Using FLEUR MaX-R8.1 with LDA, runs at several settings were made to find the biaxial strain in the (001) plane at which the band gap of MgO (rock salt) is 4.855 eV, within 0.020 eV. These calculations start from crystal structures which had been relaxed with r2SCAN beforehand. Only the settings -1.6, -0.8, 0, +0.8 and +1.6 % were available for the runs.

I started with a run at 0 %, which gives 4.771 eV. This value is lower than the target, and to find out which way to go a second run was made at +0.8 %, which gives 4.650 eV. The last two runs give a straight line that meets the target at roughly -0.56 %, and the run at the closest available setting, -0.8 %, gives 4.863 eV. That is within the tolerance, so this run concluded the search.

To give a complete picture, the runs are set out below in the same order in which they were made.

| strain (%) | band gap (eV) |
|---|---|
| 0 | 4.771 |
| 0.8 | 4.650 |
| -0.8 | 4.863 |